# Screening crystals of space group Pm-3n for a chosen longitudinal speed of sound

The task: find, among 11 crystals of space group Pm-3n, a crystal whose longitudinal speed of sound is 6.9 km/s within 0.1 km/s. We run PET-OMat-S in UPET 0.3.1, one candidate at a time. Earlier calculations give the mean nearest-neighbour distance of each candidate. The table below lists them.

```
candidate	mean nearest-neighbour distance (Å)
Mo3Si	2.5243
Nb3Si	2.6392
Mn3Ge	2.3386
Nb3Co	2.6208
MoGe3	2.6015
TiMo3	2.5958
PtMo3	2.5756
Nb3Ge	2.6621
AlMo3	2.5533
Mn3Ga	2.3321
Ta3Ga	2.6759
```

In earlier results for crystals of space group Pm-3n, the longitudinal speed of sound was mostly lower where the mean nearest-neighbour distance was larger. This tells us which candidate to try next.

For Nb3Co, the first candidate, the longitudinal speed of sound is 5.9 km/s. Too low. We move to a smaller mean nearest-neighbour distance and take AlMo3, with 2.5533 Å, which gives 6.3 km/s. Too low, which points to a smaller mean nearest-neighbour distance. Mo3Si, at 2.5243 Å, gives 6.9 km/s. This is the crystal we were after, found after three runs.